**Which pressure gives CdS (zinc blende) the maximum zone-centre phonon frequency without LO shift I wanted**

To find the pressure that brings the maximum zone-centre phonon frequency without LO shift of CdS (zinc blende) to 240.3 cm⁻¹ (within 1.0 cm⁻¹), I ran a series of PBEsol calculations in Quantum ESPRESSO. The only settings I can do runs at are 0, 1, 2 and 4 GPa.

I started at 0 GPa and got 232.3 cm⁻¹.

A run at one limit of the range gave a value that is too low. The search can only move inward from there. Next comes 2 GPa, with a result of 246.4 cm⁻¹.

Linearly, the last two runs point to about 1.1 GPa. I used 1 GPa, the nearest available setting, which comes out at 240.0 cm⁻¹.

That is within the tolerance, so I stopped there.